Search among 10 crystals that contain tellurium for an effective hole mass of 0.163 mₑ, tolerance 0.020 mₑ. Method: PBEsol in VASP, one candidate per run.

Minimum direct gap for each candidate, known from earlier calculations:

```
candidate            minimum direct gap (eV)
Zn2AlAuTe4 (I-42m)                     0.736
Cs2TeI3Cl3 (R3m)                       2.044
Mg2Zn3BeTe6 (P3m1)                     1.492
Mg2Zn2CdTe5 (Imm2)                     1.359
Na2YTe2F (Cmmm)                        1.224
ZnInPTe (R3m)                          0.484
LiSbTeO (R3m)                          1.458
Pb3Te2S (P-3m1)                        0.521
Al2CdTe4 (I-4)                         1.690
Mg2Pb4TeSe4S (Amm2)                    0.566
```

For crystals that contain tellurium, earlier results show a trend: those with a larger minimum direct gap mostly have a larger effective hole mass. The search uses this.

Start: Mg2Zn3BeTe6, with an effective hole mass of 0.276 mₑ. The result is above target. We move to a smaller minimum direct gap and pick Mg2Zn2CdTe5 (1.359 eV). Result: 0.298 mₑ. The result for Mg2Zn2CdTe5 moved away from the target, against the rule of thumb. The minimum direct gap does not decide alone. The search continues. With the value too high, the next candidate is Na2YTe2F, with a smaller minimum direct gap (1.224 eV). It yields 0.642 mₑ. Na2YTe2F breaks the rule of thumb. Its result is further from the target, so the minimum direct gap alone is not enough. The search continues. Next, because the value is too high, comes Mg2Pb4TeSe4S, whose minimum direct gap of 0.566 eV is smaller. Its result is 0.178 mₑ. That matches the target of 0.163 mₑ. This is the crystal sought.